**Selection from crystals of space group P-4m2 for a given shear modulus**

8 crystals of space group P-4m2 are candidates. Target shear modulus: 8.5 GPa, within 0.8 GPa. Each is calculated in turn with PET-OMAD-S in UPET. Each candidate already has a calculated volume per atom, listed below.

| candidate | volume per atom (Å³) |
|---|---|
| Zn6Te4SeS | 25.467 |
| MgHgSe2 | 27.399 |
| MgHgS2 | 23.805 |
| Ga4AsP3 | 20.723 |
| Al2Ga2SbAs3 | 24.303 |
| Li2Mg2BiAs | 22.387 |
| AlTlSb2 | 32.588 |
| MgHgTe2 | 33.947 |

The choice is guided by earlier results for crystals of space group P-4m2: where the volume per atom is larger, the shear modulus is mostly lower.

Run 1 is Li2Mg2BiAs, with shear modulus at 27.2 GPa. The result is too high, so AlTlSb2 follows, its volume per atom larger at 32.588 Å³. Result 19.4 GPa. To bring the result down, MgHgTe2 was tried, having a larger volume per atom of 33.947 Å³. It gives 8.5 GPa. That meets the target. The search ends with this crystal after three runs.